Selection of a crystal by elastic constant C11 from crystals with the Heusler structure that contain antimony

The aim was to find which of 9 crystals with the Heusler structure that contain antimony had an elastic constant C11 of 148.96 GPa, within 5.00 GPa. The elastic constant C11 was calculated for one candidate at a time with PET-OMat-S in UPET. Values of mean nearest-neighbour distance for all candidates were available from earlier calculations and are tabulated below.

```
candidate  mean nearest-neighbour distance (Å)
FeNi2Sb                                   2.60
Ni2CuSb                                   2.59
CoAg2Sb                                   2.88
KNa2Sb                                    3.38
MnNi2Sb                                   2.62
KLi2Sb                                    3.12
MnCo2Sb                                   2.60
Li2BSb                                    2.69
Ca2HgSb                                   3.32
```

The search drew on earlier results for crystals with the Heusler structure that contain antimony, in which a larger mean nearest-neighbour distance mostly coincided with a lower elastic constant C11. The search began with KNa2Sb, which gave 28.03 GPa. Too low. A smaller mean nearest-neighbour distance was sought, and Li2BSb, at 2.69 Å, gave 36.59 GPa. Since the value fell short of the target, Ni2CuSb was chosen for its smaller mean nearest-neighbour distance of 2.59 Å. Its result was 149.79 GPa. This was the crystal sought, and the search for 148.96 GPa ended after three runs.